# Finding a target effective hole mass among crystals of two elements

Which of 13 crystals of two elements has an effective hole mass of 0.263 mₑ, within 0.060 mₑ? To find out, the effective hole mass is calculated for one candidate at a time with r2SCAN+rVV10 in VASP 6.6.1.

From earlier calculations, we know the band gap of each candidate. The values are collected in the table below.

| candidate | structure | band gap (eV) |
|---|---|---|
| ZnS | Cmcm | 0.62 |
| GaN | wurtzite | 2.31 |
| MgTe | zinc blende | 3.09 |
| Ta2O5 | Cmmm | 2.64 |
| MnSe | rock salt | 1.43 |
| Ge2O3 | R-3 | 3.14 |
| Si3Ge | P-4m2 | 0.51 |
| SiS2 | Ibam | 3.11 |
| BiBr3 | P-31m | 2.94 |
| Si11Ge3 | Imm2 | 0.63 |
| Na2S3 | Cmc2_1 | 1.49 |
| MoTe2 | P6_3/mmc | 0.87 |
| Si11C | C2 | 0.50 |

The choice of candidates is guided by what earlier results show for crystals of two elements, namely that those with a larger band gap mostly have a larger effective hole mass.

We start with MoTe2, for which the calculation gives 1.349 mₑ. Because the last value is too high, the next candidate should have a smaller band gap. Si11C, at 0.50 eV, is chosen and yields 0.246 mₑ. Because this result meets the target of 0.263 mₑ within the tolerance, this crystal is the one the search was after.